### Selecting, from crystals of space group C2/m, a crystal of given band gap

The aim is to identify which of 12 crystals of space group C2/m has a band gap of 1.00 eV, to within 0.10 eV. The band gap is calculated with r2SCAN+rVV10 in VASP 6.6.1, one candidate at a time. Structural relaxation had been carried out beforehand with PBE+D3(BJ), and the resulting structures were used without further change. For all candidates, the mean atomic mass is known in advance and is given below.

| candidate | mean atomic mass (u) |
|---|---|
| YCl3 | 48.81 |
| HfPtS4 | 83.64 |
| LiBiCl4 | 59.62 |
| VCl2 | 40.61 |
| TiSnS4 | 49.14 |
| HfPtSe4 | 114.91 |
| HfPtTe4 | 147.33 |
| GaAuCl4 | 68.08 |
| NbPt2Se6 | 106.32 |
| Sb2As2Te3S3 | 87.23 |
| TiSn2S6 | 53.07 |
| CdHgBr4 | 105.44 |

Earlier results for crystals of space group C2/m show that those with a higher mean atomic mass mostly have a smaller band gap. This tendency guides the choice of candidates here.

The search begins with NbPt2Se6, for which the calculation gives 0.00 eV. To raise the result, a candidate with a lower mean atomic mass is selected, namely HfPtS4 (83.64 u). It yields 0.60 eV. A straight line through the last two results places the target at a mean atomic mass of about 68.52 u. Of the remaining candidates, GaAuCl4 comes nearest, with 68.08 u, and it gives 1.34 eV. After three runs, the search ends without a match. The results so far, read together with the rule that guided the search, place the wanted crystal at a mean atomic mass between 68.08 u and 83.64 u. However, none of the remaining candidates falls within this interval. The closest result was that of GaAuCl4, at 1.34 eV, against a target of 1.00 eV.